This section reports on a search among 14 crystals that contain sulfur for one with a minimum direct gap of 0.89 eV, with a tolerance of 0.07 eV. Each candidate is calculated in turn with WC in Quantum ESPRESSO 7.5. The geometries were not relaxed in the present calculations. They had been relaxed earlier with PBE.

For all candidates the mean atomic mass is available in advance. The values are as follows.

| candidate | mean atomic mass (u) |
|---|---|
| MgPb2S3 (P-3m1) | 89.15 |
| In2S3 (Cc) | 65.16 |
| Pb2SeS (Pmmn) | 131.36 |
| NaS2N (Imm2) | 25.28 |
| LiGaS2 (I-42d) | 35.20 |
| Na2ZnS2 (P2_1/c) | 35.10 |
| RuGeS (Pmn2_1) | 68.59 |
| ZrHfS4 (P-4m2) | 66.33 |
| CdPb2S3 (P-3m1) | 103.83 |
| SnPbTeS (Cm) | 121.39 |
| Pb3SeS2 (I4/mmm) | 127.45 |
| KBiS2 (R-3m) | 78.05 |
| In2CdS4 (spinel) | 67.18 |
| Cd7SeS6 (R3m) | 75.59 |

Among crystals that contain sulfur, earlier results indicate that a higher mean atomic mass mostly goes with a smaller minimum direct gap. The selection of candidates is guided accordingly. The search started from In2CdS4, for which the calculated minimum direct gap is 0.97 eV. Because the result is too high, a candidate with a higher mean atomic mass followed, namely RuGeS with 68.59 u. The calculated value is 0.88 eV. This crystal is therefore the one sought, and the search is concluded after two runs.